We seek the pressure at which the mean nearest-neighbour distance of BeS (wurtzite) reaches 2.0792 Å within 0.0050 Å, using calculations with PBE in Quantum ESPRESSO. Calculations are available only at 0, 5, 10 and 20 GPa.

At 10 GPa, the first run yields 2.0477 Å. 5 GPa is chosen next because the value is too low and pressure usually brings the atoms closer together. It gives 2.0761 Å. This lies within tolerance, so the search stops after two runs.